At which biaxial strain in the (11-20) plane does the density of AlInO3 (R3c) reach 5.882 g/cm³, within 0.020 g/cm³? Calculations with PET-MAD-S 1.6+D3(BJ) in UPET answer this. Only a discrete set of settings can be examined here, namely 0, +1.5, +3 and +4.5 %.

At 0 %, the starting point, the result is 6.250 g/cm³.

The value so far is too high. Since stretching a crystal usually lowers its density, the next setting lies on the side that corrects this, and it is +3 %. It gives 6.002 g/cm³.

Drawing a straight line through the last two results, we expect the target at about +4.5 %. The closest setting we can use is +4.5 %. It gives 5.886 g/cm³.

The result meets the target of 5.882 g/cm³ within the tolerance, which ends the search after three runs.